**Tuning the volume per atom of HfRh3 (Cu3Au type) through the pressure**

To find the pressure that gives HfRh3 (Cu3Au type) a volume per atom of 14.8 Å³ (within 0.1 Å³), I ran CP2K with PBE at several settings. Keep in mind that the settings are limited to 0, 4, 8 and 12 GPa.

At 0 GPa, the result was 15.4 Å³.

The value is too high. From physics, pressure lowers the volume per atom. So the next run uses 4 GPa. The result is 15.1 Å³.

From the last two runs, a linear estimate gives roughly 8.0 GPa. So I ran 8 GPa, the nearest setting. That gave 14.8 Å³.

This lies within the tolerance of the target. The search took three runs.